Finding the strain along [100] under uniaxial stress at which HfTaC2 (P2/m) reaches a target density

At what strain along [100] under uniaxial stress is the density of HfTaC2 (P2/m) 12.85 g/cm³, to within 0.01 g/cm³? We find out with vdW-DF calculations in SIESTA. Runs are possible only at 0, +1.2, +2.4 and +3.6 %.

The first run, at 0 %, gives 13.11 g/cm³.

With the value too high, the search turns to +1.2 %, because stretching a crystal usually lowers its density. The run gives 13.02 g/cm³.

By a straight line through the two latest runs, the target falls at about +3.5 %. The closest setting, +3.6 %, yields 12.84 g/cm³.

This lies within the tolerance, so the search ends after three runs.